Determination of the biaxial strain in the (0001) plane at which GaIn3Se3S (P3m1) attains a given strain normal to the plane

The strain normal to the plane of GaIn3Se3S (P3m1) is to be brought to 1.208 %, with a tolerance of 0.200 %, by varying the biaxial strain in the (0001) plane. All values are obtained from PBE+D3(BJ) calculations in the unnamed code. The settings at which a calculation may be performed are restricted to -3, -1.5, +1.5 and +3 %.

A starting value of -2.604 % is obtained at +3 %. It is known that a crystal that is stretched in a plane usually gets thinner across it. With the current value too low, the setting is therefore moved to +1.5 %, and -1.164 % is obtained.

A straight-line estimate from the last two runs gives approximately -1.0 %. The nearest possible setting, -1.5 %, is taken, and a value of 1.082 % results. The result agrees with the target within the tolerance, so the search is stopped after three runs.